# Matching a target median optical transition energy within a set of crystals of two elements

The task is to find, among 9 crystals of two elements, a crystal whose median optical transition energy is 7.3 eV within 0.1 eV. We use mBJ in VASP and calculate one candidate after the other. Before these calculations, all structures were relaxed with HSE06.

For each candidate, the band gap is known from earlier calculations, as shown in the table.

| candidate | structure | band gap (eV) |
|---|---|---|
| BAs | zinc blende | 1.75 |
| FeSi | P2_13 | 0.37 |
| Ta2O5 | C2/m | 4.64 |
| SiC | P3m1 | 2.71 |
| MgSe | zinc blende | 4.02 |
| BeS | P4_2/mnm | 4.51 |
| SiC | zinc blende | 2.34 |
| BP | zinc blende | 2.06 |
| BeO | P4_2/mnm | 9.38 |

We pick candidates with one trend in mind. In earlier results for crystals of two elements, a larger band gap mostly came with a higher median optical transition energy.

The first candidate is BeS, and its median optical transition energy comes out as 8.5 eV. The value is too high, so we choose MgSe, which has a smaller band gap of 4.02 eV. The calculation gives 7.4 eV. We are within the tolerance now, so the search stops here with this crystal after two runs.